# Which biaxial strain in the (0001) plane brings the density of Ga3In4As7 (R3m) to a set value?

For Ga3In4As7 (R3m), find the biaxial strain in the (0001) plane that gives a density of 5.476 g/cm³, to within 0.010 g/cm³. You compute each setting with SevenNet-l3i5+D3(BJ) in SevenNet 0.13.0. Only the settings -3, -2, -1 and 0 % are available for runs.

A first calculation at 0 % gives 5.414 g/cm³. So far the result is too low. We know that stretching a crystal usually lowers its density. This tells us which side to search, and the next run uses -2 %, which gives 5.551 g/cm³.

A straight line through the last two runs reaches the target at about -0.9 %. The nearest available setting is -1 %, which gives 5.481 g/cm³. That meets the target within the tolerance. The search ends here, after three runs.